# Identifying a crystal with a specified mean nearest-neighbour distance among crystals of space group P3m1

The task is to identify, among 10 crystals of space group P3m1, one with a mean nearest-neighbour distance of 2.65 Å within 0.01 Å. Calculations with SevenNet-l3i5 in SevenNet are carried out for one candidate at a time.

The mean atomic mass of each candidate is already known and is listed in the following table.

```
candidate  mean atomic mass (u)
In3AsP2                   80.22
La2YAlO6                  48.97
NiPt4Si5                  97.94
NiCuSeS                   58.32
MgHgSe2                   95.71
AlCu2Ag                   65.49
Ge7Sn                     78.39
MgZn3S4                   43.59
Ga2Cu9Au                  75.69
TiSi2SnC2                 41.13
```

The choice among the candidates draws on earlier results for crystals of space group P3m1, in which those with a higher mean atomic mass mostly also have a larger mean nearest-neighbour distance. The first candidate is In3AsP2, whose mean nearest-neighbour distance comes out as 2.59 Å. Since the value falls short of the target, the next candidate was chosen with a higher mean atomic mass. This is MgHgSe2, at 95.71 u, and the result was 2.65 Å. This crystal meets the requirement, and the search is accordingly closed.